We searched 11 crystals with the half-Heusler structure that contain antimony for a shear modulus of 88.60 GPa (within 2.00 GPa). The shear modulus of each candidate was computed in turn with r2SCAN in GPAW 26.7.0. Each candidate's mean nearest-neighbour distance is already available from earlier calculations, and we list these values here.

```
candidate  mean nearest-neighbour distance (Å)
NbFeSb                                   2.567
LiMgSb                                   2.745
ScNiSb                                   2.631
YPdSb                                    2.848
ScPtSb                                   2.752
LiZnSb                                   2.745
LuNiSb                                   2.695
YNiSb                                    2.739
YPtSb                                    2.850
ScPdSb                                   2.748
TaFeSb                                   2.563
```

Among crystals with the half-Heusler structure that contain antimony, a larger mean nearest-neighbour distance has mostly gone together with a lower shear modulus in earlier results. This trend guides which candidate we try next.

1. The search starts with YPtSb, which gives 52.42 GPa.
2. The result falls short of the target, which points to a smaller mean nearest-neighbour distance. We therefore take LuNiSb (2.695 Å) and obtain 68.79 GPa.
3. To bring the result up, we pick a crystal with a smaller mean nearest-neighbour distance, namely NbFeSb (2.567 Å), and obtain 88.43 GPa.

This meets the target of 88.60 GPa within the tolerance, so the search ends with this crystal.